The aim here is to find the biaxial strain in the (10-10) plane that gives SiC (P6_3mc) a density of 3.107 g/cm³ within 0.005 g/cm³. All calculations were done with PBE in GPAW. Only -1, -0.5, 0, +0.5 and +1 % can be used as settings.

A first run at -1 % results in 3.209 g/cm³. At this point the result was too high. It is known that stretching a crystal usually lowers its density, so the next run used 0 % and gave 3.156 g/cm³. A linear estimate from the last two points gives about +0.92 %, so I chose the nearest available setting, +1 %. This yields 3.104 g/cm³. The value is within the tolerance, so the search was complete after three runs.